The task is to find a strain along [010] under uniaxial stress for Co3NiCu2 (Cm). At that strain along [010] under uniaxial stress, the transverse strain should be 0.56 %, within 0.06 %. Calculations with MACE-MPA-0 in MACE answer this. The settings at which a calculation may be performed are restricted to -2, -1, +1 and +2 %.

A first calculation at +2 % gives -0.57 %. So far the result was too low. It is known that a crystal that is stretched in one direction usually shrinks across it. That pointed to +1 % as the next setting. The run gave -0.28 %. A straight line through the last two runs reaches the target at about -1.9 %. The nearest available setting is -2 %. It gives 0.56 %. The target is 0.56 %, and this is within the tolerance. We stop here.